Selection of crystals that contain aluminium by minimum direct gap

Which of 11 crystals that contain aluminium has a minimum direct gap of 0.96 eV, within a tolerance of 0.20 eV? To answer this, the minimum direct gap is computed for each candidate in turn with PBE in SIESTA.

Previous calculations have established the volume per atom of each candidate, and these values are summarized in the table.

```
candidate    structure  volume per atom (Å³)
HfAl2PbO6        P-3m1                  12.7
Al3In2As3P2        R3m                  25.0
LaTa2AlS8           C2                  23.4
AlB5Sb6             Cm                  20.5
Y3AlGa2N6           Cm                  14.7
AlHO2             Pnma                   7.5
ScAlGaN3          Imm2                  10.1
LuTa2AlO8           P2                  11.6
AlBN2             P3m1                   8.4
AlGaIn2O6        P-6m2                  11.8
AlGaInN3            Cm                  12.8
```

The choice of candidates rests on earlier findings for crystals that contain aluminium, according to which their volumes per atom and minimum direct gaps mostly vary in opposite directions.

The search begins with AlBN2, for which the calculation gives 4.97 eV.

Since the value exceeds the target, the search turns to a crystal with a larger volume per atom, namely LaTa2AlS8 (23.4 Å³). The result is 1.00 eV.

This crystal thus satisfies the condition of the search, which ends here.